Among 9 crystals that contain aluminium, one with a transverse speed of sound of 3.2 km/s, within 0.1 km/s, was sought. Candidates were calculated one after another with PBE+D4, using VASP. Each candidate's mean atomic mass had been known before the search and is given here.

| candidate | mean atomic mass (u) |
|---|---|
| AlInP2 (P-4m2) | 50.94 |
| AlAs (wurtzite) | 50.95 |
| InAlSb2 (P-4m2) | 96.33 |
| GaAlSb2 (P-4m2) | 85.06 |
| Al5AuS8 (F-43m) | 42.03 |
| AlP (zinc blende) | 28.98 |
| AlSb (zinc blende) | 74.37 |
| AlIn3P4 (P-43m) | 61.92 |
| Al3InP4 (P-43m) | 39.96 |

Earlier results for crystals that contain aluminium showed that those with a higher mean atomic mass mostly had a lower transverse speed of sound, and this guided the choice of candidates. Al3InP4 was calculated first. Its transverse speed of sound was 3.7 km/s. A candidate with a higher mean atomic mass was needed because the result was too high. AlAs, with 50.95 u, gave 3.2 km/s. With this result the crystal sought was found, and no further candidates were calculated.